In this exercise we look for the share of Si replaced by Ge at which SiC (wurtzite) has a density of 4.753 g/cm³, within 0.100 g/cm³. The calculations are done with LDA in GPAW. In this exercise the calculations can be carried out only at the settings 0, 16.7, 50, 83.3 and 100 %, so the answer must be chosen from among these values.

At 0 %, the starting point, the result is 3.267 g/cm³.

With the first setting taken from one end of the range, the value it gives is too low, and so the search can only continue in one direction. Moving on to 16.7 %, we obtain 3.782 g/cm³.

The straight line through the two latest runs meets the target at about 48 %. Taking the nearest available setting, 50 %, we find 4.740 g/cm³.

The result is within the tolerance of the target, so we stop here, having made three runs.